The aim was to find the share of Te replaced by Se at which the mean nearest-neighbour distance of InSbTe3 (single layer) reached 2.88 Å, within 0.01 Å. Each run was a PBE calculation in Quantum ESPRESSO. The settings open to the runs were limited to 0, 33.3, 50, 83.3 and 100 %.

The first run, at 0 %, gave 2.97 Å.

Starting from an extreme setting gave a value that was too high. With every remaining setting on one side, 33.3 % was tried next, and the result was 2.88 Å. That value was close enough to 2.88 Å, and the search stopped there, having taken two runs.